At which biaxial strain in the (001) plane does the band gap of Ba2TiSnO6 (Fm-3m) reach 3.93 eV, within 0.03 eV? Runs with r2SCANh in VASP answer this. The structures used here had earlier been relaxed with PBEsol. The choice is limited to -2.4, -1.2, 0, +1.2 and +2.4 %, since calculations are possible at these settings and at no others.

At 0 %, the first calculation gives 4.28 eV. That lies above the target. To find the direction, a second run is made at +2.4 %, and it gives 3.94 eV. This is within the tolerance. The search is complete after two runs.